We want to find the shear strain between [110] and [001] at which SiC (zinc blende) has a band gap of 1.15 eV, give or take 0.01 eV. To find it, we run PBEsol in VASP 6.6.1. Runs exist for 0, +0.75, +1.5 and +2.25 %. Those are the only settings we can pick from.

So first we try 0 %. That gives 1.23 eV.

So the opening run was at the edge of the range, and it gave too high a value. There is no room to go further out, which means every remaining candidate is on one side. We take +1.5 % next and get 1.15 eV.

That meets the target of 1.15 eV within the tolerance. The search took two runs in total.